Crystals that contain sulfur: search by effective hole mass

Target: effective hole mass = 0.49 mₑ ± 0.02 mₑ. Candidates: 11 crystals that contain sulfur. Method: r2SCAN in VASP, one candidate per run. All calculations use structures previously relaxed with PBE. The band gap of each candidate is known from earlier calculations and is listed below.

| candidate | band gap (eV) |
|---|---|
| Sr2SO (R-3m) | 2.870 |
| Zn4CdSe4S (R3m) | 1.243 |
| AlGaS3 (R32) | 1.681 |
| Cu6Hg3As4S12 (R3) | 0.448 |
| Cd3Hg2SeS4 (R3m) | 0.352 |
| Cd2Hg2SeS3 (Amm2) | 0.309 |
| In2SeS (Pmn2_1) | 1.572 |
| Al2CS (R3m) | 1.240 |
| Pb2SeS (R3m) | 0.896 |
| Mg2Cd3SeS4 (R3m) | 1.449 |
| Zn4HgS5 (R3m) | 1.246 |

Among crystals that contain sulfur, a larger band gap has in earlier results mostly gone with a larger effective hole mass. The choice of candidates follows this rule.

1. Calculation begins with AlGaS3, which gives 0.63 mₑ.
2. Since the value lies above the target, Al2CS is chosen for its smaller band gap of 1.240 eV. It yields 0.49 mₑ.

This is the crystal sought. The search is complete after two runs.